The ionisation energy of films with (110) faces and the search for a target value

The search is among 15 films with (110) faces. The target is an ionisation energy of 6.874 eV, within 0.090 eV. Calculations are made singly, with MS2 in GPAW. For the structures, an earlier relaxation with PBEsol was used. Values of band gap from earlier calculations are available for all candidates. They are shown here.

```
candidate	crystal structure	film	band gap (eV)
GeSn(110)	zinc blende	10.8 Å, H-capped	0.8
Ga5B2N7(110)	–	11 Å, B at the surface	1.5
PbS(110)	rock salt	12.5 Å	1.1
GaCuSe2(110)	I-42d	5.9 Å	0.7
Ga5In2N7(110)	–	11 Å, In at the surface	0.3
LiAgCl2(110)	P4/mmm	5.3 Å	2.0
GeS2(110)	I-42d	9.8 Å	2.4
CsLi2Cl3(110)	Cmcm	7.3 Å	6.1
In2BN3(110)	–	11 Å, B at the surface	0.3
InAs(110)	zinc blende	12.9 Å	0.8
ZnCdTe2(110)	I-42d	11.1 Å	1.7
InN(110)	–	11 Å, In at the surface	0.5
Ga2AsP(110)	–	8 Å, P at the surface	1.3
GaAs(110)	zinc blende	10.0 Å	0.9
GaN(110)	–	11 Å, Ga at the surface	1.7
```

Earlier results for films with (110) faces show that those with a larger band gap mostly have a higher ionisation energy. This is used to guide the choice. The search begins with PbS(110). It gives 4.597 eV. This is too low. So a crystal with a larger band gap is taken next: CsLi2Cl3(110), with 6.1 eV. It gives 7.164 eV. Too high a value is found. Next comes GeS2(110), whose band gap is smaller, at 2.4 eV. The result is 6.881 eV. The target of 6.874 eV is met by this crystal. The search stops here.